### Search of films that contain tellurium for a wanted ionisation energy

A crystal with an ionisation energy of 6.0 eV, within 0.1 eV, was sought among 9 films that contain tellurium. The ionisation energy was calculated for one candidate after another with r2SCAN in VASP. All structures used here had first been relaxed with PBE.

Listed below is the band gap of each candidate, taken from earlier calculations.

| candidate | crystal structure | film | band gap (eV) |
|---|---|---|---|
| Cd3TeSeS(100) | Imm2 | 6.6 Å | 1.581 |
| Sb4Te5Se(010) | C2/m | 4.2 Å | 1.627 |
| AgInTe2(100) | P-42_1m | 3.7 Å | 0.763 |
| TeO2(010) | P2_12_12_1 | 10.2 Å | 3.264 |
| RbCuTe(100) | P4/nmm | 11.8 Å | 0.970 |
| AgSbTe2(11-20) | R-3m | 8.7 Å | 0.414 |
| Cd3Hg2Te4Se(100) | I-4m2 | 7.0 Å | 1.258 |
| HfGeTe4(110) | Cmc2_1 | 3.8 Å | 1.481 |
| Zn2Hg3Te4Se(010) | Cm | 9.0 Å | 1.173 |

In the search, use was made of earlier results for films that contain tellurium, which show that a higher ionisation energy is mostly found together with a larger band gap.

For AgSbTe2(11-20), the first candidate, the ionisation energy came out as 4.4 eV. Too low a result was obtained, and the next candidate, Sb4Te5Se(010), was picked for its larger band gap of 1.627 eV. Its result is 5.2 eV. Too low, so the search moved to a larger band gap, choosing TeO2(010) at 3.264 eV. It gave 6.0 eV. This lies within the tolerance, and the search was stopped after three runs, with this crystal as the result.